Which of the crystals that contain oxygen reaches a target shear modulus

Among 10 crystals that contain oxygen, we look for a crystal whose shear modulus equals 91.6 GPa within 3.0 GPa. Each candidate is calculated in turn with vdW-DF-cx in SIESTA.

For each candidate, the formation energy is known from earlier calculations and appears in the table below.

```
candidate                  formation energy (eV/atom)
BaCaNb2O6 (Fm-3m)                               −3.10
GePbO2 (P4mm)                                   −1.25
W2MoO9 (Cmmm)                                   −2.13
Ba3PbO (Pm-3m)                                  −1.63
LaAuO3 (cubic perovskite)                       −1.57
Li2BiSbO6 (R3)                                  −1.45
TiO2 (fluorite)                                 −3.11
BaSrHfTiO6 (F-43m)                              −3.66
HfO2 (P4_2/nmc)                                 −3.74
TiO2 (I4_1/amd)                                 −3.32
```

For crystals that contain oxygen, earlier results link a higher formation energy to a lower shear modulus in most cases, which directs the search.

1. For TiO2 (fluorite), the first candidate, we obtain a shear modulus of 83.6 GPa.
2. Being below the target, this points to a crystal with a lower formation energy, and TiO2 (I4_1/amd), at −3.32 eV/atom, yields 57.5 GPa.
3. With TiO2 (I4_1/amd), the result moves the wrong way, against the rule of thumb. This means formation energy does not account for everything, and we go on with the search. To bring the value up, we select HfO2, whose formation energy of −3.74 eV/atom is lower, and obtain 91.2 GPa.

With this result, the search finds the crystal that matches the target of 91.6 GPa.